Which of these 15 films that contain niobium has an ionisation energy of 6.78 eV, within 0.10 eV? We calculate the ionisation energy one candidate at a time with PBEsol in VASP. Earlier calculations already give the band gap of each candidate, listed below.

| candidate | crystal structure | film | band gap (eV) |
|---|---|---|---|
| Li2TaNbO6(010) | Amm2 | 9.8 Å | 3.075 |
| NbBiTe4(100) | Pmn2_1 | 5.7 Å | 0.372 |
| YNbO4(100) | P2_1 | 10.2 Å | 2.717 |
| LiNbO3(0001) | R-3 | 18.9 Å | 3.967 |
| NbNO(100) | I4_1md | 5.9 Å | 1.217 |
| LiNbO2(11-20) | P6_3/mmc | 7.2 Å | 0.346 |
| NbGaO4(001) | C2/m | 18.9 Å | 3.377 |
| NbAlO4(100) | C2/m | 11.6 Å | 3.333 |
| ScNbO4(001) | P2/c | 7.6 Å | 2.763 |
| NbCuO3(11-20) | R-3c | 5.1 Å | 1.648 |
| MgTaNbO6(100) | P-42_1m | 7.1 Å | 2.766 |
| Ba2LaNbO6(010) | C2/m | 12.1 Å | 2.612 |
| NbCrO4(100) | I-4m2 | 7.7 Å | 0.266 |
| NbSi3C4(11-20) | P3m1 | 6.3 Å | 0.291 |
| NbMnO4(100) | I-4m2 | 3.9 Å | 1.003 |

We lean on earlier results for films that contain niobium, in which a larger band gap mostly goes together with a higher ionisation energy.

1. Starting with NbBiTe4(100), we get an ionisation energy of 4.88 eV.
2. The result is below the target, so the next pick has a larger band gap. That is NbCuO3(11-20), with 1.648 eV, and it gives 5.82 eV.
3. Going by a linear estimate from the last two results, the target lies at a band gap of about 2.951 eV. The best match left is Li2TaNbO6(010) at 3.075 eV, giving 7.60 eV.
4. The straight line through the last two results reaches the target at a band gap of about 2.418 eV, so Ba2LaNbO6(010), with 2.612 eV, is next. It comes out at 5.00 eV.
5. A straight line through the last two results puts the target at a band gap of about 2.929 eV. Of the candidates left, MgTaNbO6(100) comes closest, with 2.766 eV, and it gives 7.94 eV.
6. The value is too high, so we went for YNbO4(100), which has a smaller band gap of 2.717 eV. It gives 6.83 eV.

That matches the target of 6.78 eV, so this crystal is our answer and the search is done.